Among 11 crystals that contain mercury, we look for one with a band gap of 1.55 eV, to within 0.06 eV. Candidates are calculated one after another with LDA in SIESTA. The crystal structures had been relaxed with PBE before these calculations. The table below lists the mean atomic mass of every candidate, known beforehand.

```
candidate,mean atomic mass (u)
HgCdTe2 (P2),142
In2HgS4 (P-42m),80
MgZn3Cd2Hg2Se8 (Cm),92
Hg2TeSe (P3m1),152
HgSnPb4Se6 (P-3m1),135
CdHgTeS (P3m1),118
Ba2ZnHgO4 (P2),76
Hg8Te3Se2S3 (P4mm),140
Hg2SeS (P3m1),128
Al2HgS4 (P-42m),55
Hg4TeSe2S (P3m1),140
```

Earlier results for crystals that contain mercury show that those with a higher mean atomic mass mostly have a smaller band gap. This guides the choice of the next candidate. The calculation for HgSnPb4Se6, the first candidate, gives 0.32 eV. The value falls short of the target. A crystal with a lower mean atomic mass is next, Ba2ZnHgO4 with 76 u, and it gives 1.57 eV. Its value matches the target of 1.55 eV within the tolerance, so this is the crystal we were looking for.